**Screening of films with (001) faces for a wanted electron affinity**

An electron affinity of 5.046 eV, to within 0.090 eV, is the aim of a search among 10 films with (001) faces. Candidates are calculated one at a time with LDA in GPAW 26.7.0. All calculations were performed on structures relaxed with r2SCAN.

Values of the band gap, obtained in earlier calculations, are given for each candidate in the following table.

```
candidate      crystal structure             film  band gap (eV)
CaCl2(001)                  Pnnm           10.3 Å          4.794
Pb3TeSe2(001)               Immm           13.2 Å          0.810
PbSe(001)              rock salt            9.4 Å          0.745
MgS(001)               rock salt           10.4 Å          2.725
SnO2(001)                   Pbcn           13.1 Å          0.543
KHgSe(001)                  C2/m           21.7 Å          0.728
AgCl(001)              rock salt           21.8 Å          0.676
Si3Sn(001)                  Cmcm  6.0 Å, H-capped          1.367
BaWO4(001)                I4_1/a           12.5 Å          4.305
AlAs(001)                   Pa-3            3.5 Å          1.841
```

Among films with (001) faces, a smaller electron affinity is mostly seen where the band gap is larger, according to earlier results. This guides the selection. For Si3Sn(001), taken first, the electron affinity is found to be 3.544 eV. The value lies below the target. The next candidate, AgCl(001), has a smaller band gap (0.676 eV) and yields 5.066 eV. The target is met by this crystal, so no further candidates are examined.